This section determines the pressure at which the minimum direct gap of Sr2TiBr2N2 (I4/mmm) reaches 0.35 eV, within 0.01 eV, using PBEsol calculations in ABINIT 10.8.3. Runs can be carried out at 0, 5, 10, 15 and 20 GPa, and at no other setting.

Starting at 0 GPa, the calculation returns 0.45 eV. The value from the first run, made at the end of the available range, is too high. The search accordingly moves to the settings that remain on one side, beginning with 10 GPa, which gives 0.39 eV. The last two runs, joined by a straight line, point to roughly 16.7 GPa. At 15 GPa, the closest setting that can be used, the result is 0.37 eV. Following a straight line through the two latest results leads to about 20.0 GPa. The nearest setting, 20 GPa, produces 0.35 eV. This value lies within the tolerance of the target, so the search stops here.

The following table gives all runs in the order in which they were carried out.

| pressure (GPa) | minimum direct gap (eV) |
|---|---|
| 0 | 0.45 |
| 10 | 0.39 |
| 15 | 0.37 |
| 20 | 0.35 |